The aim here is to find the biaxial strain in the (001) plane at which the mean nearest-neighbour distance of Cu4SbAs (P4mm) reaches 2.4997 Å, within 0.0007 Å. The calculations use PET-MAD-S 1.6 in UPET 0.3.1. The settings available for the runs were 0, +0.75, +1.5 and +2.25 %, and no others.

The search begins at 0 %, with a result of 2.5089 Å. With the first run at an extreme setting and its value too high, every remaining setting lies on one side of it. Of these, we take +0.75 % next, and it gives 2.5042 Å.

Going by a straight line through the last two runs, the target lies at about +1.47 %. So the next run is at +1.5 %, the nearest possible setting, which gives 2.4993 Å. The result at +1.5 %, 2.4993 Å, is close enough to 2.4997 Å, and the search ends after three runs.

Below is the full list of runs from this part of the work, in chronological order.

```
strain (%)  mean nearest-neighbour distance (Å)
0                                        2.5089
0.75                                     2.5042
1.5                                      2.4993
```